# A target defect formation energy among point defects in crystals that contain germanium

This search goes through 15 point defects in crystals that contain germanium to find a defect formation energy of 10.27 eV, within 0.40 eV. One candidate is calculated at a time, using PBE in Quantum ESPRESSO.

The table below gives the outward shift of the neighbours of every candidate, taken from earlier calculations.

```
candidate   crystal structure                                                      defect  mean outward shift of neighbours (Å)
Mg4SiGeO8                P3m1           Si-on-Mg antisite (site 1 of 2), cell of 28 atoms                                   0.1
GeO2                 I4_1/amd                                Ge vacancy, cell of 29 atoms                                   0.2
Ge4TeSe2S                 R3m           Se-on-Ge antisite (site 2 of 4), cell of 32 atoms                                   0.1
TiPtGe           half-Heusler                         Pt-on-Ti antisite, cell of 24 atoms                                   0.0
GeSn              zinc blende                         Sn-on-Ge antisite, cell of 32 atoms                                   0.1
Si4GeSnN8                  Pm                  Si vacancy (site 1 of 4), cell of 27 atoms                                   0.0
Si3GeSn2C4                 Cm  Ge-on-Sn antisite (next to 3 C and 1 Ge), cell of 30 atoms                                   0.0
Si2Ge3SnN8                 Pm                  Ge vacancy (site 2 of 3), cell of 27 atoms                                   0.1
Si5GeN8                    Pm            Ge-on-N antisite (site 6 of 8), cell of 28 atoms                                   0.1
GeBi2Te4                    –           Te vacancy (3-fold site), sheet, cell of 27 atoms                                  −0.1
RuGe                    P2_13                                Ge vacancy, cell of 31 atoms                                  −0.1
Zr2SiGeO8                 I-4                  Zr vacancy (site 1 of 2), cell of 23 atoms                                   0.1
Ti8Si7Ge                 P2/m           Ge-on-Si antisite (site 2 of 5), cell of 32 atoms                                   0.0
ZrHfGe2O8                 I-4                  Ge vacancy (site 1 of 2), cell of 23 atoms                                   0.2
Ge2SiN4                P2_1/m           Si-on-Ge antisite (site 1 of 2), cell of 28 atoms                                  −0.1
```

Among point defects in crystals that contain germanium, a larger outward shift of the neighbours mostly goes with a higher defect formation energy, according to earlier results. The search uses this as a guide. First comes the Ge-on-N antisite in Si5GeN8, with a defect formation energy of 7.62 eV. Since the value is too low, the Ge vacancy in GeO2 is chosen next for its larger outward shift of the neighbours, 0.2 Å. It gives 10.66 eV. This crystal is the one that was looked for, and the search ends after two runs.